## The volume per atom of crystals that contain zinc: a screening for a target value

Out of 11 crystals that contain zinc, one is sought whose volume per atom equals 22.8 Å³ within 0.6 Å³. The volume per atom is computed candidate by candidate with PET-OMat-S+D3(BJ) in UPET. The mean atomic mass is already known for every candidate. The table below lists it.

```
candidate	structure	mean atomic mass (u)
ZnSe	R3m	72
Zn4Te3S	Cm	85
ZnTe	P6_3mc	96
MgHf2ZnO6	R3	54
ZnHg2S3	I-4m2	94
ZnSe	NiAs type	72
Zn2BeHgTe4	Pmm2	106
MgZn3Cd2O6	Cm	45
Zn2SeS	Cm	60
MgZn3Te4	P-43m	91
ZnSb	Pbca	94
```

Earlier work on crystals that contain zinc links the mean atomic mass to the volume per atom. Where the mean atomic mass is higher, the volume per atom is mostly larger as well. This guides the selection. For the first candidate, MgHf2ZnO6, the volume per atom is 11.5 Å³. Since the result is too low, a candidate with a higher mean atomic mass is chosen. MgZn3Te4 has a mean atomic mass of 91 u and gives 29.4 Å³. The value exceeds the target, so the search moves to a lower mean atomic mass. The next candidate, ZnSe (R3m), has 72 u. It yields 22.7 Å³. This is the crystal that was looked for. No further candidate needs to be examined.